# Screening crystals of four elements for a target effective electron mass

The question here is which of 10 crystals of four elements has an effective electron mass of 0.4 mₑ, within 0.1 mₑ. The effective electron mass is calculated one candidate at a time with LDA in VASP 6.6.1. Structural relaxation had been done separately, with r2SCAN, prior to the calculations reported here. The following table lists the minimum direct gap of each candidate, taken from earlier calculations.

```
candidate   structure  minimum direct gap (eV)
Zn2AlAgTe4      I-42m                     0.90
BaCaZr2O6       I-42m                     3.65
Sr2HfSiO6       Fm-3m                     4.16
Sr2HfGeO6       Fm-3m                     4.52
Zn3HgSe2S2         Cm                     0.30
AgHgSI           Pmma                     1.12
LuYAl2O6         Imm2                     4.39
Zn4Te2SeS        P3m1                     0.31
MgZn2Te2Se         Cm                     0.79
LaAl2BiO6         R32                     2.77
```

Since earlier results for crystals of four elements show that a larger minimum direct gap mostly goes with a larger effective electron mass, the minimum direct gap serves as a guide in this search.

We start with MgZn2Te2Se, which gives 0.1 mₑ. To bring the value up, we go to a larger minimum direct gap. The candidate LaAl2BiO6, at 2.77 eV, gives 0.3 mₑ. This is the crystal that was looked for, so the search ends here.